To find which of 13 films that contain oxygen reaches an ionisation energy of 9.0 eV within 0.2 eV, candidates are calculated in turn with PBE in Quantum ESPRESSO 7.5.

Previous calculations supply the mean nearest-neighbour distance of all candidates, as shown in the table below.

```json
[
  {"candidate": "La2TeO2(101)", "crystal structure": "I4/mmm", "film": "7.9 Å", "mean nearest-neighbour distance (Å)": 2.5008},
  {"candidate": "GaInO3(0001)", "crystal structure": "R-3", "film": "9.5 Å", "mean nearest-neighbour distance (Å)": 2.0072},
  {"candidate": "TaAlO4(001)", "crystal structure": "C2/m", "film": "18.6 Å", "mean nearest-neighbour distance (Å)": 1.8760},
  {"candidate": "TeO2(010)", "crystal structure": "P2_12_12_1", "film": "5.1 Å", "mean nearest-neighbour distance (Å)": 1.8742},
  {"candidate": "Ta2O5(010)", "crystal structure": "Cmmm", "film": "6.6 Å", "mean nearest-neighbour distance (Å)": 1.9394},
  {"candidate": "ZnSn2O5(001)", "crystal structure": "Cmcm", "film": "10.4 Å", "mean nearest-neighbour distance (Å)": 2.0051},
  {"candidate": "ZrHfO4(100)", "crystal structure": "Pmmn", "film": "7.2 Å", "mean nearest-neighbour distance (Å)": 2.0230},
  {"candidate": "RbLaO2(11-20)", "crystal structure": "R-3m", "film": "7.5 Å", "mean nearest-neighbour distance (Å)": 2.4131},
  {"candidate": "SiCO4(110)", "crystal structure": "C222_1", "film": "9.0 Å", "mean nearest-neighbour distance (Å)": 1.3889},
  {"candidate": "Ga3InO6(0001)", "crystal structure": "–", "film": "9 Å, In at the surface", "mean nearest-neighbour distance (Å)": 1.9343},
  {"candidate": "SrSb2O6(11-20)", "crystal structure": "P-31m", "film": "5.4 Å", "mean nearest-neighbour distance (Å)": 1.9885},
  {"candidate": "TaSi2BiO8(100)", "crystal structure": "I-4m2", "film": "10.3 Å", "mean nearest-neighbour distance (Å)": 1.7360},
  {"candidate": "LuNbO4(001)", "crystal structure": "P2/c", "film": "10.5 Å", "mean nearest-neighbour distance (Å)": 1.9413}
]
```

In earlier results for films that contain oxygen, candidates with a larger mean nearest-neighbour distance have mostly had a lower ionisation energy. This is used here to narrow the choice.

We begin with La2TeO2(101), for which the calculation gives 2.8 eV. The result lies below the target, so the next choice is SiCO4(110), with a smaller mean nearest-neighbour distance of 1.3889 Å. This gives 9.0 eV. That value is close enough to the target of 9.0 eV, so this crystal is the one sought.